We calculate the effective electron mass of GeSn3O4 (C2/m) with rev-vdW-DF2 in CP2K 2026.2 at several values of the pressure, and stop when it reaches 0.315 mₑ within 0.005 mₑ. We restrict the search to 0, 1.5, 3, 4.5 and 6 GPa, since the setup allows runs at these settings only.

Our first run uses 0 GPa and returns 0.378 mₑ. At the outermost setting the first run gives a value that is too high. The remaining candidates all lie on one side, and the next run, with 3 GPa, gives 0.313 mₑ.

That meets the tolerance, and the search for 0.315 mₑ ends here. We interpolate between the runs and find that 0.315 mₑ exactly corresponds to about 2.91 GPa.